Finding the share of S replaced by Te that gives PbS (rock salt) a set volume per atom

PBEsol calculations in VASP 6.6.1 are used to find the share of S replaced by Te at which PbS (rock salt) has a volume per atom of 29.9 Å³, to within 0.4 Å³. Calculations can be done at 0, 25, 50, 75 and 100 % only.

Initial setting 0 % gives 25.7 Å³. First run at an extreme setting: the value is too low. All remaining settings lie on one side of it. Next is 25 %, with a result of 27.9 Å³. The last two points put the target near 48 % on a straight line. Run at 50 %, the nearest available, gives 29.9 Å³. This meets the target within the tolerance, and no further runs are needed.